The question here concerns GaIn3Se4 (P3m1): what biaxial strain in the (0001) plane brings its strain normal to the plane to -1.389 %, give or take 0.100 %? Calculations with PBE+D3(BJ), carried out in VASP 6.6.1, provide the answer. Runs can be made at -2, -1, +1 and +2 %, but not at values in between or beyond these.

Starting at -2 %, we obtain 1.175 %. The result up to this point is too high. It is known that a crystal that is stretched in a plane usually gets thinner across it, so the setting has to be shifted accordingly, and with +1 % the calculation gives -0.618 %. A linear estimate from the last two runs places the target at roughly +2.3 %, so the next run is at the nearest available setting, +2 %. It gives -1.338 %. That is within the tolerance around the target of -1.389 %, which brings the search to an end.